**Finding the biaxial strain in the (100) plane that gives TiSi (Cmmm) a target minimum optical phonon frequency**

At which biaxial strain in the (100) plane does the minimum optical phonon frequency of TiSi (Cmmm) reach 170.9 cm⁻¹, within 1.0 cm⁻¹? We answer this with PET-OMAD-S calculations in UPET. Keep in mind that runs are possible only at -0.5, 0, +0.5 and +1 %.

Our first calculation is at 0 %. It gives 182.5 cm⁻¹. We are above the target and need a second point to find the direction. At +0.5 % the result is 178.6 cm⁻¹.

We moved in the right direction, just not far enough. The next run, at +1 %, gives 170.5 cm⁻¹. With this, we are within the tolerance of the target, and no further runs are needed. If we interpolate between the runs, the value of exactly 170.9 cm⁻¹ falls at about +0.975 %.